**What share of Pd replaced by Au gives CaPd2Si2 (Fmmm) the lattice parameter b we want?**

At which share of Pd replaced by Au does the lattice parameter b of CaPd2Si2 (Fmmm) reach 5.96 Å, give or take 0.01 Å? Calculations with PET-MAD-S 1.6 in UPET can answer that. The choice is limited to the settings that can actually be calculated, namely 0, 25, 50, 75 and 100 %.

To begin with, a run at 0 % gives 5.94 Å. The opening run sat at one end of the range of settings, and its value was too low. With only one direction left to explore, we move to 50 %, which produces 5.99 Å. A straight line through the last two runs reaches the target at about 20 %. The nearest available setting is 25 %, which gives 5.97 Å. With this result inside the tolerance, the search is complete after three runs.